Picking one of the crystals of space group Fm-3m by its effective electron mass

Among 14 crystals of space group Fm-3m, which one has an effective electron mass close to 0.140 mₑ? We accept anything within 0.030 mₑ. Each run is an r2SCAN calculation in VASP 6.6.1. Earlier calculations already give the band gap for each candidate. The table shows them.

```json
[
  {"candidate": "Rb2LiSbI6", "band gap (eV)": 1.976},
  {"candidate": "Cs3Sb", "band gap (eV)": 1.247},
  {"candidate": "Rb2KAlF6", "band gap (eV)": 7.631},
  {"candidate": "In2SnF6", "band gap (eV)": 3.510},
  {"candidate": "Ba6GeO8", "band gap (eV)": 1.074},
  {"candidate": "Ca2NbAlO6", "band gap (eV)": 3.475},
  {"candidate": "K3LaCl6", "band gap (eV)": 5.226},
  {"candidate": "BaCaSn2O6", "band gap (eV)": 2.037},
  {"candidate": "BaSrZr2O6", "band gap (eV)": 3.791},
  {"candidate": "Sr2SnPbO6", "band gap (eV)": 0.468},
  {"candidate": "Cs2PbF6", "band gap (eV)": 4.506},
  {"candidate": "Sr6BiAsN2", "band gap (eV)": 0.678},
  {"candidate": "KNa2InF6", "band gap (eV)": 5.294},
  {"candidate": "Na3TlF6", "band gap (eV)": 4.172}
]
```

Here is a rule of thumb for crystals of space group Fm-3m. When the band gap is larger, the effective electron mass is mostly larger, too. Earlier results support this, and we use it to choose.

Take Cs2PbF6 first. It gives 1.157 mₑ.

The result is too high, so the next band gap should be smaller. Sr2SnPbO6 has 0.468 eV. It gives 0.135 mₑ.

That is close enough to the target. This crystal is the one, and it took two runs to find.